The question for this part of the work was at what strain along a shortest lattice vector under uniaxial stress the maximum zone-centre phonon frequency without LO shift of GeC (single layer) comes to 816.6 cm⁻¹, within 1.0 cm⁻¹. We answered it with PBE+D3 calculations in CP2K. Only the settings -0.8, 0, +0.8 and +1.6 % were available for runs, and no values between them have been computed.

At 0 %, the first calculation returned 823.2 cm⁻¹.
That was higher than wanted, but one run could not show which way to go, so we probed at +0.8 % as well and found 816.6 cm⁻¹.
That is close enough to the target of 816.6 cm⁻¹, and no further runs were needed.